Among 13 crystals of space group P-4m2, I looked for one with a formation energy of -0.92 eV/atom, within 0.04 eV/atom, calculating the formation energy with r2SCAN in the unnamed plane-wave code for one candidate at a time. The table below lists the mean atomic mass of each candidate, which was known beforehand:

\begin{tabular}{lr}
\hline
candidate & mean atomic mass (u) \\
\hline
Au8Ge3Pb & 166.7 \\
Zn2SeS & 60.4 \\
VWC2 & 64.7 \\
GePb2C & 124.8 \\
ZnHgTeS & 106.4 \\
SiGe2Pb & 95.1 \\
In3AgAs2Se2 & 95.0 \\
TiTlCuN2 & 68.8 \\
TaIr2Mo5 & 130.6 \\
TiW7 & 166.8 \\
Zr2CuSb3 & 101.9 \\
Al2PN & 24.7 \\
Ti2Al2Cu2PtRh & 71.8 \\
\hline
\end{tabular}

The search was guided by a trend seen in earlier results for crystals of space group P-4m2, namely that a higher mean atomic mass mostly comes with a higher formation energy.

The search began with ZnHgTeS, which gave -0.43 eV/atom. Since this exceeds the target, I turned to a crystal with a lower mean atomic mass, namely TiTlCuN2 (68.8 u), and obtained -0.38 eV/atom. This went against the rule of thumb: with TiTlCuN2, the value moved further from the target. Evidently the mean atomic mass is not the only factor, and I continued. To bring the value down, the next crystal needed a lower mean atomic mass. I took Zn2SeS, with 60.4 u, and the result was -0.91 eV/atom. The search can stop here, as this crystal matches the target value, -0.92 eV/atom.